Calculations with LDA in VASP 6.6.1 were used to establish at which strain along [110] under uniaxial stress the density of TiNiCu (I4mm) comes to 7.759 g/cm³, with a tolerance of 0.007 g/cm³. The runs are restricted to the settings -1, 0, +1 and +2 %.

At 0 %, the first calculation yielded 7.800 g/cm³. Because stretching a crystal usually lowers its density, a result that is too high indicates on which side the next setting lies. +1 % was therefore run, giving 7.756 g/cm³. This is within the tolerance of the target, and the search was ended after two runs.